At what biaxial strain in the (001) plane does the in-plane stress of HfTi3C2N2 (Pmmm) come to 3.42 GPa (within 0.60 GPa)? To find out, we ran r2SCAN calculations in VASP 6.6.1. Runs can only be done at the following settings: -1, -0.5, +0.5 and +1 %.

Starting at −1 %, we get −6.34 GPa.

Given that more stretching needs more tensile stress, and with the last value too low, the search moves on to +0.5 %. That run gives 3.00 GPa. That lands within the tolerance, so we are done after two runs.